## Finding the biaxial strain in the (100) plane that gives NbAs (I4_1md) a target maximum zone-centre phonon frequency without LO shift

Search for NbAs (I4_1md): at what biaxial strain in the (100) plane is the maximum zone-centre phonon frequency without LO shift equal to 252.4 cm⁻¹, within 0.8 cm⁻¹? Each run is an SOGGA11 calculation in VASP 6.6.1. Runs are available only at -2.4, -1.2, 0, +1.2 and +2.4 %.

The first run is at 0 %. It gives 256.5 cm⁻¹.

Too high. A second run at +1.2 % shows which way to go. It gives 252.9 cm⁻¹. 252.9 cm⁻¹ at +1.2 % is close enough to 252.4 cm⁻¹. The search ends after two runs.